The question was at which share of Ge replaced by Sn the lattice parameter b of SiGe2C (Pmn2_1) would reach 9.0290 Å, within 0.0500 Å. Calculations with PBEsol in GPAW were used to answer it. Calculations could be performed at 0, 37.5, 50, 87.5 and 100 %, and at these settings alone.

The search began at 87.5 %, where the value came out at 8.8963 Å. The value was too low. Since one run alone did not indicate the direction, a second one followed at 100 %, giving 9.0142 Å. It fell within the tolerance, so the search stopped at this point.